## Screening crystals of space group Cm that contain selenium for a given maximum zone-centre phonon frequency without LO shift

Among 10 crystals of space group Cm that contain selenium, one is sought whose maximum zone-centre phonon frequency without LO shift equals 277 cm⁻¹ within 4 cm⁻¹. Each candidate is calculated in turn with SevenNet-0+D3(BJ) in SevenNet 0.13.0. The following table summarizes the mean nearest-neighbour distance of the candidates, as obtained in earlier calculations.

```json
[
  {"candidate": "Bi2Sb4Te7Se2", "mean nearest-neighbour distance (Å)": 2.9849},
  {"candidate": "ZrHf2Se4S2", "mean nearest-neighbour distance (Å)": 2.5926},
  {"candidate": "Sc2Sb2Te3Se3", "mean nearest-neighbour distance (Å)": 2.7756},
  {"candidate": "Hf3SeS5", "mean nearest-neighbour distance (Å)": 2.5355},
  {"candidate": "Ga3InSe4", "mean nearest-neighbour distance (Å)": 2.4891},
  {"candidate": "Sb4TeSe4O", "mean nearest-neighbour distance (Å)": 2.6211},
  {"candidate": "Zn5HgSe2S4", "mean nearest-neighbour distance (Å)": 2.3753},
  {"candidate": "W4Te3Se5", "mean nearest-neighbour distance (Å)": 2.5781},
  {"candidate": "GaIn3TeSe3", "mean nearest-neighbour distance (Å)": 2.6116},
  {"candidate": "Sn3Se4S2", "mean nearest-neighbour distance (Å)": 2.6568}
]
```

In earlier results for crystals of space group Cm that contain selenium, those with a larger mean nearest-neighbour distance mostly had a lower maximum zone-centre phonon frequency without LO shift. The search relies on this trend when choosing candidates.

1. For the first candidate, GaIn3TeSe3, the calculated maximum zone-centre phonon frequency without LO shift is 240 cm⁻¹.
2. Since the result is below the target, a crystal with a smaller mean nearest-neighbour distance is chosen next. This is Hf3SeS5, whose mean nearest-neighbour distance is 2.5355 Å, and its result is 333 cm⁻¹.
3. A linear estimate from the last two results suggests a mean nearest-neighbour distance of roughly 2.5813 Å. The closest remaining candidate is W4Te3Se5 (2.5781 Å), which yields 275 cm⁻¹.

Since this result is within the tolerance of the target value, the search among the candidates is complete.